At which biaxial strain in the (111) plane does the volume per atom of AlRu (CsCl type) reach 13.13 Å³, within 0.02 Å³? Calculations with r2SCAN in the unnamed plane-wave code answer this. The accessible settings are limited to -2.25, -1.5, -0.75 and 0 %.

The search begins at 0 %, giving 13.25 Å³. The value so far is too high. Since stretching a crystal usually gives it more volume, the next setting is −1.5 %, which gives 12.99 Å³.

A straight line through the last two runs reaches the target at about −0.69 %. The nearest available setting, −0.75 %, gives 13.12 Å³. The target 13.13 Å³ is met within the tolerance, which ends the search after three runs.